Locating a given Debye temperature among crystals of three elements

The question addressed was which of 12 crystals of three elements would have a Debye temperature of 377 K with a tolerance of 8 K. Calculations with MACE-MPA-0 in MACE 0.3.16 were performed on one candidate at a time. The following table records the mean nearest-neighbour distance of the candidates, taken from calculations made earlier.

| candidate | structure | mean nearest-neighbour distance (Å) |
|---|---|---|
| Mg3CdO4 | P-43m | 2.03 |
| Hf2SiN4 | Imma | 2.01 |
| TiIrO4 | Cmmm | 2.00 |
| Zr6TiTe2 | P-62m | 2.86 |
| ZrRu2W | P4/mmm | 2.74 |
| IrWO5 | Amm2 | 1.92 |
| LuInN2 | P4/mmm | 2.35 |
| HfNiSi | half-Heusler | 2.50 |
| ZnCoTe2 | P4/mmm | 2.76 |
| HfPbO3 | cubic perovskite | 2.25 |
| FeCo3B4 | Cm | 1.98 |
| Mg4TeS3 | Pm | 2.52 |

For crystals of three elements, previous results indicated that the mean nearest-neighbour distance and the Debye temperature mostly moved in opposite directions, those with a larger mean nearest-neighbour distance having a lower Debye temperature. This informed the selection.

The search began with Hf2SiN4, which gave a Debye temperature of 476 K. The value lay above the target, so the search moved to a larger mean nearest-neighbour distance. For HfPbO3, with 2.25 Å, the calculation gave 401 K. By a linear estimate from the two latest results, the target corresponds to a mean nearest-neighbour distance of about 2.33 Å. The closest remaining candidate, LuInN2 at 2.35 Å, yielded 491 K. The value for LuInN2 departed from the target rather than approaching it, indicating that factors other than the mean nearest-neighbour distance were involved. Being too high, the result led to the choice of ZrRu2W, a crystal with a larger mean nearest-neighbour distance of 2.74 Å, which yielded 310 K. A linear estimate based on the last two results gave a mean nearest-neighbour distance of about 2.60 Å. The candidate Mg4TeS3, with 2.52 Å, was closest and resulted in 286 K. Against the expected tendency, Mg4TeS3 gave a value further from the target, so the mean nearest-neighbour distance could not account for everything. As the value fell short of the target, the next candidate was HfNiSi, whose mean nearest-neighbour distance was smaller at 2.50 Å. The result was 380 K. This crystal matched the target of 377 K, and the search ended after six runs.